Using CP2K 2026.2 with PBE, we search for the pressure at which ZrPt3Si3Ge (Pm) reaches a mean nearest-neighbour distance of 2.475 Å, within 0.002 Å. Calculations are available only at the following settings: 0, 4, 8 and 12 GPa.

The search begins at 0 GPa, where the result is 2.500 Å. The value so far is too high. Since pressure usually brings the atoms closer together, the next setting should lie on the side this indicates, so we try 4 GPa. It gives 2.490 Å. The direction was right, but the step was too small. A run further on, at 12 GPa, gives 2.472 Å. Since the target falls between the values at 4 GPa and 12 GPa, we try 8 GPa, which lies between them, and obtain 2.480 Å. No available setting meets the target. The neighbouring settings 8 GPa and 12 GPa give results on either side of 2.475 Å, yet both fall outside the tolerance. The nearest is 12 GPa, with 2.472 Å, and linear interpolation between the two places the target at about 10.5 GPa.